The aim was to find, among 11 crystals that contain lead, one whose Debye temperature is 304.1 K to within 10.0 K, calculating candidates one after another with MACE-MPA-0 in MACE. The mean atomic mass, already known for every candidate, is listed below.

```
candidate    structure  mean atomic mass (u)
Cd2PbS3          P-3m1                    88
SnPb4Se5        I4/mmm                   134
CeNi4Pb           Cmmm                    97
Cu4PbP10           R3m                    51
SiGeSnPb2C3       Pmm2                    84
SrGe2PbO6        Fm-3m                    54
Cs2SnPbCl6      P4/mmm                    80
BaSn2PbO6       P4/mmm                    68
Ca4SnPbO8         P2/m                    44
Pb4TeSeSO         P2/m                   135
PbBiO2        P6_3/mmc                   112
```

Among crystals that contain lead, a higher mean atomic mass has mostly gone with a lower Debye temperature in earlier results, and this guides which candidate to try. The search began with Pb4TeSeSO, with a result of 151.7 K. This is too low, so we turned to a crystal with a lower mean atomic mass: CeNi4Pb, whose mean atomic mass is 97 u, gives 263.5 K. The last two results, taken on a straight line, call for a mean atomic mass near 83 u, and the best match remaining, SiGeSnPb2C3 with 84 u, gives 269.1 K. As this falls short of the target, we moved to Cs2SnPbCl6, a crystal with a lower mean atomic mass (80 u), which gives 171.0 K. Against the rule of thumb, Cs2SnPbCl6 took the value further from the target, which shows that the mean atomic mass alone does not decide the outcome. The search went on. Since the result is too low, we chose Cu4PbP10, whose mean atomic mass is lower at 51 u, and obtained 303.1 K. The target, 304.1 K, is thus matched within the tolerance, and the search ends with this crystal after five runs.